The aim of this numerical experiment is to find, among 12 crystals that contain germanium, one whose minimum direct gap is 0.40 eV within 0.09 eV. The minimum direct gap is calculated with optB88-vdW in VASP, one candidate at a time.

The candidates are listed below together with their mean atomic mass, which is known beforehand.

| candidate | structure | mean atomic mass (u) |
|---|---|---|
| GeO2 | P4_12_12 | 35 |
| GeO2 | rutile | 35 |
| Ru4Si3Ge | R3 | 70 |
| GeBi2Te4 | R-3m | 143 |
| MgGeN2 | Pna2_1 | 31 |
| Ge2BiSbS5 | P3m1 | 71 |
| SiGe | wurtzite | 50 |
| Si3Ge | P-6m2 | 39 |
| SiGe | P3m1 | 50 |
| MgGeO3 | Cmcm | 29 |
| Si3Ge | R3m | 39 |
| GeTe | R3m | 100 |

The choice of candidate follows a trend seen in earlier results for crystals that contain germanium: where the mean atomic mass is higher, the minimum direct gap is mostly smaller.

1. As the first candidate we take Ru4Si3Ge. Its minimum direct gap comes out at 0.27 eV.
2. This is too low, so the next candidate should have a lower mean atomic mass. We choose SiGe (wurtzite), whose mean atomic mass is 50 u, and obtain 0.42 eV.

Since the value falls inside the tolerance, the search ends here with this crystal as the one sought.